Calculations with PBEsol in VASP 6.6.1 are used to locate the biaxial strain in the (0001) plane at which ZnS (P6_3mc) has a density of 4.242 g/cm³, within 0.007 g/cm³. Calculations are available only at -2.25, -1.5, -0.75 and 0 %.

The initial run is made at 0 % and gives 4.205 g/cm³. So far the value is too low. It is known that stretching a crystal usually lowers its density. The next run accordingly used -1.5 % and obtained 4.292 g/cm³. A straight line through the last two runs reaches the target at about -0.64 %. The nearest available setting is -0.75 %, which gives 4.247 g/cm³. The result is close enough to 4.242 g/cm³ to lie within the tolerance, so the search stops here.